This entry searches 13 crystals with the Heusler structure for a minimum optical phonon frequency of 230.1 cm⁻¹ within 7.0 cm⁻¹. Each candidate is calculated in turn with r2SCAN in GPAW. Earlier calculations give the mean nearest-neighbour distance of each candidate, listed below.

| candidate | mean nearest-neighbour distance (Å) |
|---|---|
| Li2AgSb | 2.84 |
| Cs2IBr | 3.88 |
| RbLi2Sb | 3.21 |
| VAlFe2 | 2.46 |
| CsNa2As | 3.34 |
| LiPd2Sn | 2.73 |
| Al2CoRh | 2.53 |
| LiGaPd2 | 2.60 |
| NaLi2As | 2.78 |
| CsNa2P | 3.28 |
| Li2CdGe | 2.77 |
| NaLi2P | 2.70 |
| LiAl2Ni | 2.53 |

Earlier results for crystals with the Heusler structure show that those with a larger mean nearest-neighbour distance mostly have a lower minimum optical phonon frequency. This trend guides the choice of candidates, and it applies only to crystals with the Heusler structure.

1. First candidate: Cs2IBr, giving 52.7 cm⁻¹.
2. Too low: the search moves to a smaller mean nearest-neighbour distance, choosing NaLi2As (2.78 Å). The result is 152.6 cm⁻¹.
3. The next candidate, VAlFe2, has a smaller mean nearest-neighbour distance of 2.46 Å and gives 252.0 cm⁻¹.
4. Too high: the search moves to a larger mean nearest-neighbour distance, choosing LiGaPd2 (2.60 Å). The result is 143.2 cm⁻¹.
5. The result falls short of the target. Next is Al2CoRh, whose mean nearest-neighbour distance is smaller at 2.53 Å, and it gives 227.7 cm⁻¹.

This matches the target of 230.1 cm⁻¹ within the tolerance, so the crystal is the one looked for.